Which of the 9 crystals that contain silicon has an elastic constant C11 of 251.87 GPa, to within 4.00 GPa? Calculations with PET-OMat-S in UPET answer this, taking one candidate at a time. For each candidate, the mean nearest-neighbour distance is available from earlier calculations. The values are these:

```json
[
  {"candidate": "CaLi4MgSi2", "structure": "R3m", "mean nearest-neighbour distance (Å)": 2.646},
  {"candidate": "ZnSi2GeN4", "structure": "I-4", "mean nearest-neighbour distance (Å)": 1.874},
  {"candidate": "Ti3Pt3Si2Ge", "structure": "P-62m", "mean nearest-neighbour distance (Å)": 2.509},
  {"candidate": "CrPt3Si4", "structure": "R3", "mean nearest-neighbour distance (Å)": 2.491},
  {"candidate": "Mg2SiGeO6", "structure": "R3", "mean nearest-neighbour distance (Å)": 1.867},
  {"candidate": "Si7Ge5", "structure": "P3m1", "mean nearest-neighbour distance (Å)": 2.402},
  {"candidate": "PdPtSi4", "structure": "R-3m", "mean nearest-neighbour distance (Å)": 2.514},
  {"candidate": "Si3Ge", "structure": "P3m1", "mean nearest-neighbour distance (Å)": 2.385},
  {"candidate": "NiPd3PtSi5", "structure": "P4mm", "mean nearest-neighbour distance (Å)": 2.593}
]
```

For crystals that contain silicon, earlier results indicate that the elastic constant C11 is mostly lower where the mean nearest-neighbour distance is larger. The search uses this as a guide.

Run 1: Mg2SiGeO6, 371.75 GPa.

The result exceeds the target. The next candidate has a larger mean nearest-neighbour distance: Si3Ge (2.385 Å), giving 156.47 GPa.

Since the value lies below the target, ZnSi2GeN4 is chosen for its smaller mean nearest-neighbour distance of 1.874 Å. It yields 250.55 GPa.

This is the crystal sought. The search is complete after three runs.